**Matching a required ionisation energy among films with (100) faces that contain oxygen**

Task: find which of 10 films with (100) faces that contain oxygen has an ionisation energy of 6.07 eV, within 0.20 eV. Ionisation energy is calculated one candidate at a time with r2SCAN in VASP 6.6.1. Before the calculations, each structure was relaxed with PBEsol.

Earlier calculations give the band gap for each candidate:

| candidate | crystal structure | film | band gap (eV) |
|---|---|---|---|
| MgGeO3(100) | C2/m | 18.5 Å | 3.440 |
| BaSeO3(100) | P2_1/m | 8.9 Å | 4.404 |
| GaPO4(100) | I-4 | 4.9 Å | 3.601 |
| Mg2CdO3(100) | C2/m | 19.8 Å | 2.285 |
| ZrO2(100) | P4_2/nmc | 10.8 Å | 3.990 |
| La2Si3N4O3(100) | P-42_1m | 11.7 Å | 2.281 |
| CuBiTeO(100) | P4/nmm | 8.0 Å | 0.238 |
| ZrHfO4(100) | Pmmn | 5.4 Å | 3.011 |
| Bi2Se2O(100) | P4/nmm | 8.1 Å | 1.015 |
| HfO2(100) | rutile | 12.0 Å | 4.573 |

Among films with (100) faces that contain oxygen, a larger band gap has mostly gone with a higher ionisation energy in earlier results. The search uses this to choose candidates.

La2Si3N4O3(100) is calculated first and gives 4.15 eV. The result is below target. Next is ZrO2(100), with a larger band gap of 3.990 eV, giving 6.04 eV. That meets the target within the tolerance. This crystal is the one sought, and the search ends here.